This workflow searches for the thickness of a film with (010) faces that brings the density of states near the Fermi level of Ni2Pd3PtSi3 (Amm2) to 0.350 states/eV per atom (tolerance 0.004 states/eV per atom). Each run is a PBE calculation in SIESTA. The geometries used here were obtained from an earlier relaxation with PBEsol. The workflow supports runs at the following settings only: 5.3, 10.6, 15.9 and 21.2 Å.

A first calculation at 21.2 Å returns 0.266 states/eV per atom.
With the first run at the limit of the range giving too low a value, the remaining settings all lie on one side of it. Of these, 15.9 Å is taken next. The result is 0.288 states/eV per atom.
This moves towards the target without reaching it. Continuing in the same direction, 10.6 Å gives 0.310 states/eV per atom.
The last step went the right way but not far enough, so the next run is at 5.3 Å. It gives 0.349 states/eV per atom.
The result is close enough to 0.350 states/eV per atom, and the search stops here after four runs.